For RuO2 (rutile), the volume per atom should come to 10.41 Å³, within 0.04 Å³. Calculations with r2SCAN in the unnamed code determine the biaxial strain in the (001) plane needed. Calculations are available only at the following settings: -3, -1.5, 0, +1.5 and +3 %.

We start at -3 % and obtain 9.98 Å³. The value so far is too low. Since stretching a crystal usually gives it more volume, the next run moves to 0 %, which gives 10.39 Å³. The search is complete, since the result now meets the target of 10.41 Å³ within the tolerance. It used two runs.